We search 13 crystals of space group Pm that contain sulfur for a density of 3.377 g/cm³, within 0.200 g/cm³, calculating one candidate after another with PBE as implemented in VASP. The mean atomic mass is already known for each candidate and is listed below.

| candidate | mean atomic mass (u) |
|---|---|
| Cd3HgSeS3 | 89.12 |
| Sn2Te2SeS | 100.61 |
| MgSnPb4Se2S4 | 104.83 |
| Zn3Cd3Te2Se2S2 | 84.22 |
| Cd2Pb2Se3S | 113.52 |
| Ga4TeSeS2 | 68.70 |
| BaCa7Zn4S12 | 44.34 |
| Zn2Pb2Se3S | 101.77 |
| ZnCd3Se2S2 | 78.08 |
| Mg4Te2SeS | 57.93 |
| Zn2Cd2SeS3 | 66.34 |
| Hg4Te2SeS | 146.07 |
| Hg2Pb2Se3S | 135.57 |

Earlier results for crystals of space group Pm that contain sulfur show that those with a higher mean atomic mass mostly have a higher density, which helps guide the choice here.

1. First up is Cd3HgSeS3, which gives 5.434 g/cm³.
2. That is too high, so we turn to a crystal with a lower mean atomic mass: BaCa7Zn4S12, whose mean atomic mass is 44.34 u. It gives 3.302 g/cm³.

This is the crystal we were looking for, so the search stops here.